Finding the share of P replaced by As that gives AlGa2In2P5 (Cm) a chosen formation energy

Which share of P replaced by As yields a formation energy of -0.2814 eV/atom (within 0.0030 eV/atom) for AlGa2In2P5 (Cm)? We answer with PBEsol calculations in Quantum ESPRESSO. Runs are possible at 0, 40, 60, 80 and 100 %, and at no other setting.

We start at 0 % and obtain -0.3485 eV/atom. The first run uses the extreme setting and gives a value that is too low. Only settings on one side remain, so the search moves to 60 %, which gives -0.3004 eV/atom. Through the last two results, a straight line hits the target near 84 %. At 80 %, the nearest setting we can use, we get -0.2862 eV/atom. The last step went the right way but not far enough, so we go on to 100 %. It gives -0.2797 eV/atom. This matches the target -0.2814 eV/atom within the tolerance, so no further run is needed. The search uses four runs. An interpolation between the runs gives about 94.8 % for exactly -0.2814 eV/atom.